The question is which biaxial strain in the (001) plane brings the volume per atom of ZrW2 (cubic Laves) to 18.20 Å³, within 0.03 Å³. Each run uses MACE-MPA-0 in MACE. Available settings for runs: -3.6, -2.4, -1.2 and 0 %, and none in between.

A first calculation at 0 % yields 18.82 Å³. It is known that stretching a crystal usually gives it more volume. With the current value too high, the next setting is -1.2 %, giving 18.61 Å³. The last two runs, joined by a straight line, point to about -3.5 %. -3.6 % is the closest available and gives 18.22 Å³. This is within tolerance of the target, 18.20 Å³, and the search ends after three runs.